Calculations with MACE-MPA-0 in MACE are used to determine the biaxial strain in the (0001) plane at which CdTiO3 (R-3) attains a mean nearest-neighbour distance of 1.9744 Å, to within 0.0010 Å. The calculations, however, can be carried out only at the settings -2, -1, 0, +1 and +2 %, and the answer must therefore be sought among these values.

The first run, at -1 %, gives 1.9546 Å. It is known that stretching a crystal usually moves its atoms apart. With the current value too low, this fixes the side on which the search must continue, and the run with 0 % returned 1.9611 Å. A straight line through the last two runs reaches the target at about +2.0 %. The nearest available setting is +2 %, which gives 1.9740 Å. That is close enough to 1.9744 Å, so no further run is needed.

Taken together, the runs form the sequence set out in the following table.

```
strain (%)  mean nearest-neighbour distance (Å)
-1                                       1.9546
0                                        1.9611
2                                        1.9740
```